## Which biaxial strain in the (0001) plane yields the wanted density in Zr (hcp)

The goal is the biaxial strain in the (0001) plane at which Zr (hcp) has a density of 6.599 g/cm³, to within 0.010 g/cm³. Each run uses PBEsol in the unnamed code. Runs are possible only at -1, 0, +1 and +2 %.

A first calculation at 0 % gives 6.744 g/cm³. Current value: too high. Because stretching a crystal usually lowers its density, we move to +2 %. Result: 6.594 g/cm³. Close enough to the target of 6.599 g/cm³. The search ends after two runs.